Among 12 crystals of space group Cmmm, which reaches a density of states near the Fermi level of 0.471 states/eV per atom to within 0.050 states/eV per atom? Calculations with Quantum ESPRESSO 7.5 at the WC level, one crystal at a time, decide it. The geometries come from an earlier PBEsol relaxation.

Known values of the mean atomic mass for the candidates:

| candidate | mean atomic mass (u) |
|---|---|
| Al4RuMo | 51 |
| Ni3Pd | 71 |
| Fe2CoPt | 91 |
| Ni3Pt | 93 |
| Fe2PdPt | 103 |
| CuIr | 128 |
| Al4Ni3Ag | 49 |
| Cr2AlB2 | 31 |
| Zn4Ni3Ag | 68 |
| Fe2NiPt | 91 |
| Al2CoNi | 43 |
| CoCu | 61 |

For crystals of space group Cmmm, earlier results mostly pair a higher mean atomic mass with a higher density of states near the Fermi level, and this guides the search.

First up is Fe2PdPt: 0.638 states/eV per atom. Since the value is too high, we pick Ni3Pt with its lower mean atomic mass (93 u) and obtain 1.616 states/eV per atom. Contrary to the rule of thumb, Ni3Pt moved the result away from the target. The mean atomic mass alone does not decide, and the search continues. Since the value is too high, we pick Cr2AlB2 with its lower mean atomic mass (31 u) and obtain 0.451 states/eV per atom. That is within tolerance. This crystal is the one looked for, and the search ends.